At which biaxial strain in the (010) plane does the density of Ni3PdGe4 (Pm) reach 8.808 g/cm³, within 0.006 g/cm³? I answered this with LDA calculations in SIESTA. Runs are possible at -2.4, -1.6, -0.8 and 0 % and at no other settings.

Starting at 0 %, I get 8.769 g/cm³. The result so far is too low. Since stretching a crystal usually lowers its density, I moved to -0.8 %, which gives 8.806 g/cm³. The target of 8.808 g/cm³ is met within the tolerance, and the search stops.